## Finding the biaxial strain in the (010) plane at which PdSe2 (P2_1/c) reaches a given volume per atom

The target is a volume per atom of 21.57 Å³ for PdSe2 (P2_1/c), with a tolerance of 0.05 Å³. The setting to be varied is the biaxial strain in the (010) plane. All runs use optB88-vdW in CP2K 2026.2. Only the settings -3, -2, -1 and 0 % can be computed. Values between them are not available.

The first setting is 0 %. It gives 22.62 Å³. So far the result is too high. It is known that stretching a crystal usually gives it more volume. The search therefore moves to -2 %. The value there is 21.93 Å³.

On a linear estimate, the target lies at about -3.0 %. The nearest setting we can use is -3 %. There the value is 21.60 Å³. The target of 21.57 Å³ is thus met. The search required three runs.